Which of 10 crystals that contain indium has a mean nearest-neighbour distance of 2.921 Å, within 0.020 Å? Candidates are calculated one at a time with PBE+D3(BJ) in VASP.

Known mean atomic mass for all candidates:

```
candidate             mean atomic mass (u)
AlGaIn2TeSe3 (Cm)                       86
GaInBi4Sb2Te12 (Pm)                    140
Ga6In6Te2Se9S (P31m)                    88
GaInTe2 (Pm)                           110
InCuCl4 (C2/m)                          53
In3BiTe4Se2 (Cm)                       122
InSbTe3 (C2/m)                         124
AlGa2InTe4 (P3m1)                       99
LiInBi8Te14 (P2/m)                     149
GaInS2 (R3m)                            62
```

Among crystals that contain indium, a higher mean atomic mass has mostly gone with a larger mean nearest-neighbour distance in earlier results, so the choice is made with that in mind.

For Ga6In6Te2Se9S, the first candidate, the calculated mean nearest-neighbour distance is 2.571 Å. The result lies below the target, so the search moves to a higher mean atomic mass. LiInBi8Te14, at 149 u, gives 3.040 Å. The two most recent results, joined by a straight line, point to a mean atomic mass of roughly 134 u. GaInBi4Sb2Te12, with 140 u, is the nearest remaining candidate, and its calculation gave 3.006 Å. The linear estimate from the last two results is a mean atomic mass of about 118 u. Of the crystals left, In3BiTe4Se2, at 122 u, is nearest, and it gives 2.911 Å. That matches the target within tolerance, and the search ends with this crystal.